The mean nearest-neighbour distance across crystals that contain tin and the choice of a candidate

Which of 11 crystals that contain tin has a mean nearest-neighbour distance of 2.85 Å, to within 0.03 Å? To answer this, the mean nearest-neighbour distance is calculated candidate by candidate with PBEsol, using VASP.

Already available for every candidate is the mean atomic mass, listed in the following table.

```
candidate,mean atomic mass (u)
Cu3Ag3Sn2 (Pmm2),94
SnO2 (I4_1/amd),50
ZrSnO4 (Pc),46
HfAgSn (half-Heusler),135
Sn2Sb2Te4Se (Cm),119
AgSn2Bi2Sb (P-6m2),148
CoPtSn4 (P4/mmm),121
Sn2NClF4 (Pmmm),45
ZnCdSn2Sb4 (I-4),113
CePtSn (Pnma),151
Ni3Ag2Sn2 (Cm),90
```

In earlier results for crystals that contain tin, those with a higher mean atomic mass have mostly shown a larger mean nearest-neighbour distance too, and the selection of candidates relies on this.

The search starts with CoPtSn4, whose mean nearest-neighbour distance is calculated to be 2.69 Å. This is too low, so the next candidate should have a higher mean atomic mass. We choose HfAgSn, whose mean atomic mass is 135 u, and obtain 2.85 Å. The crystal therefore matches the target within the tolerance and is the one the search was looking for.